Search over biaxial strain in the (0001) plane for a target volume per atom of Ta2C (CdI2 type)

At which biaxial strain in the (0001) plane does the volume per atom of Ta2C (CdI2 type) reach 13.07 Å³, within 0.01 Å³? This is determined by calculations with LDA in SIESTA. Calculations can be carried out at -1.5, -1, -0.5 and 0 % and at no other settings.

The search begins at 0 %, which gives 13.35 Å³. Result so far: too high. It is known that stretching a crystal usually gives it more volume. Accordingly, −0.5 % was run next and gave 13.26 Å³. A straight line through the last two runs reaches the target at about −1.56 %. The nearest available setting, −1.5 %, gives 13.07 Å³. This is within the tolerance, and the search ends.